At which share of P replaced by As does the band gap of SiP2O7 (P2_1/c) reach 5.2 eV, within 0.1 eV? Calculations with PBEsol in VASP answer the question. Calculations are available only at 0, 25, 50, 75 and 100 %.

At 25 %, the first calculation gives 3.8 eV.

The value is too low, and a single run does not tell which direction to take, so a second run follows at 0 %, giving 5.2 eV.

This meets the target of 5.2 eV within the tolerance, which ends the search.